At what pressure does the lattice parameter b of GaB7P4N4 (Pmm2) reach 6.6641 Å, within 0.0300 Å? Calculations with GFN1-xTB in tblite answer this. Only a limited set of settings is available. It consists of 0, 1, 2 and 3 GPa.

Run one is at 1 GPa. It yields 6.3878 Å. Our value is too low. Because pressure usually shortens the lattice parameters, the search moves toward 0 GPa. That run gives 6.6503 Å. Close enough. The target of 6.6641 Å is reached, and the search ends after two runs.